Selection from crystals that contain mercury by minimum direct gap

Among 9 crystals that contain mercury, a minimum direct gap of 1.781 eV (tolerance 0.040 eV) is sought. Each candidate is calculated in turn with GLLB-SC using GPAW 26.7.0. Structure relaxation was done separately, with LDA, before these calculations. The mean atomic mass of each candidate is already known and is listed below.

| candidate | structure | mean atomic mass (u) |
|---|---|---|
| ZnCdHgS3 | Imm2 | 79 |
| Zn5CdHg2S8 | Pm | 69 |
| Mg3Cd4HgSe8 | Pm | 85 |
| HgPbTeSe | P3m1 | 154 |
| MgHgSe2 | P3m1 | 96 |
| CdHg5Te6 | C2 | 157 |
| Cd5HgTe6 | P3m1 | 127 |
| Mg3Cd4HgTe8 | Pm | 109 |
| ZnHgS2 | P3m1 | 83 |

Earlier results for crystals that contain mercury show that those with a higher mean atomic mass mostly have a smaller minimum direct gap. This guides the choice. The search starts with ZnHgS2, which gives 1.089 eV. The result falls short of the target. Next is a crystal with a lower mean atomic mass, Zn5CdHg2S8 (69 u), which gives 2.181 eV. The straight line through the last two results reaches the target at a mean atomic mass of about 74 u, and ZnCdHgS3 (79 u) is closest among those left. It gives 1.746 eV. It matches the target of 1.781 eV. Search complete after three runs.